**Searching crystals that contain tungsten for a given mean nearest-neighbour distance**

Here the question is which of 8 crystals that contain tungsten has a mean nearest-neighbour distance of 2.4520 Å, within 0.0200 Å. To answer it, I calculate the mean nearest-neighbour distance with r2SCAN+rVV10 in the unnamed code, one crystal at a time. The following list shows the mean atomic mass of all candidates, which is available before the search begins.

```
candidate,structure,mean atomic mass (u)
ZrWSi2,P-6m2,83
Co3W,Cu3Au type,90
ZrWC2,P-6m2,75
WMoO4,P-6m2,57
NiWSe4,P2/c,93
NbW2MoS8,P-6m2,68
W3MoO12,P4,52
WSeS,P3m1,98
```

Earlier results on crystals that contain tungsten link a higher mean atomic mass to a larger mean nearest-neighbour distance in most cases, and I rely on that when picking candidates.

I start with NiWSe4, whose mean nearest-neighbour distance comes out as 2.4102 Å. To bring the value up, I go to a crystal with a higher mean atomic mass: WSeS (98 u). It gives 2.4599 Å. With this crystal I have found the one with 2.4520 Å, after two runs in all.